Calculations with PBE0@PBE in GPAW are used to determine the biaxial strain in its plane at which In6Se5S (single layer) has a band gap of 2.713 eV, within 0.030 eV. For the relaxation of the structures, which was done first, r2SCAN was used. Because the runs were restricted to -1, 0, +1 and +2 %, intermediate settings are not considered here.

At 0 %, the initial calculation yields 2.914 eV. This is above the target, and a single run does not show in which direction to move, so a second run is made at +2 %. It gives 2.522 eV. According to a linear estimate from the last two runs, the target lies at about +1.0 %. A run at the nearest available setting, +1 %, gives 2.716 eV. With this value inside the tolerance, no further runs are needed.